**Searching crystals of space group P3m1 that contain nitrogen for a wanted formation energy**

Task: among 12 crystals of space group P3m1 that contain nitrogen, find one with a formation energy of -1.075 eV/atom, within 0.050 eV/atom. Each candidate is calculated separately with HSE06 in the unnamed code.

Before starting, look at the volume per atom of the candidates, which earlier calculations provide:

\begin{tabular}{lr}
\hline
candidate & volume per atom (Å³) \\
\hline
NbVN2 & 11.6 \\
AlIn3As3N & 23.5 \\
HfCuN2 & 11.8 \\
MgZrN2 & 12.6 \\
Ta3VCN3 & 10.3 \\
MgTiN2 & 10.8 \\
AlGa3As3N & 19.9 \\
HfZnN2 & 12.1 \\
TiV2MoN4 & 9.0 \\
Nb3VCN3 & 10.3 \\
AlIn5As3N3 & 20.5 \\
ZrTaNb2N4 & 10.8 \\
\hline
\end{tabular}

In earlier results for crystals of space group P3m1 that contain nitrogen, crystals with a larger volume per atom mostly show a higher formation energy. That is the rule used here to select candidates.

1. We start with NbVN2. Its formation energy comes out as -0.824 eV/atom.
2. Too high. A smaller volume per atom is needed, so TiV2MoN4 (9.0 Å³) is next, giving -1.059 eV/atom.

The search among the candidates therefore ends with this crystal, whose result lies within the tolerance.